The aim was to find the biaxial strain in the (10-10) plane at which the band gap of InAlN2 (P3m1) reached 0.682 eV, within 0.020 eV. Calculations with PBEsol in GPAW 26.7.0 were used. Runs were possible only at -2, -1, 0, +1 and +2 %.

At +1 %, the first run gave 0.803 eV. Too high, but one point did not fix the direction. A second run at +2 % gave 0.674 eV. The tolerance was met at this point, and the search for 0.682 eV was complete.